Finding a target effective hole mass among crystals of four elements

We search 9 crystals of four elements for an effective hole mass of 1.856 mₑ, within 0.100 mₑ. Each candidate is calculated in turn with PBE+D3(BJ) in VASP. The geometries come from an earlier relaxation with PBE.

Earlier calculations give the band gap of each candidate. The table lists these values.

<table>
<tr><th>candidate</th><th>structure</th><th>band gap (eV)</th></tr>
<tr><td>Zn4SiGe3N8</td><td>P1</td><td>1.83</td></tr>
<tr><td>Cs2Au2I5Br</td><td>Fmm2</td><td>0.67</td></tr>
<tr><td>In4Si3GeO14</td><td>R-3m</td><td>1.59</td></tr>
<tr><td>Na4GeCS6</td><td>Cm</td><td>1.29</td></tr>
<tr><td>In2Ag3BiO6</td><td>C2/m</td><td>1.78</td></tr>
<tr><td>Na2Li2SeS3</td><td>P3m1</td><td>0.89</td></tr>
<tr><td>Ba3SrCl4F4</td><td>I4mm</td><td>5.50</td></tr>
<tr><td>Al2Ga2InAs5</td><td>Cm</td><td>0.48</td></tr>
<tr><td>CsRbSn2Br6</td><td>P4/mmm</td><td>0.65</td></tr>
</table>

Earlier work on crystals of four elements shows a trend. A larger band gap mostly comes with a larger effective hole mass. The next candidate is chosen with this in mind.

The first candidate is Cs2Au2I5Br. Its effective hole mass comes out at 0.243 mₑ.

Since the result is too low, In2Ag3BiO6 comes next. Its band gap of 1.78 eV is larger. The calculation gives 1.567 mₑ.

By a straight line through the last two results, the target needs a band gap of about 2.02 eV. We pick Zn4SiGe3N8, whose band gap of 1.83 eV is closest. It gives 1.181 mₑ.

For Zn4SiGe3N8, the value moved away from the target, contrary to the rule of thumb. The band gap alone does not decide the result. We continue. Since the result is too low, Ba3SrCl4F4 comes next. Its band gap of 5.50 eV is larger. The calculation gives 1.833 mₑ.

This is the crystal that was sought.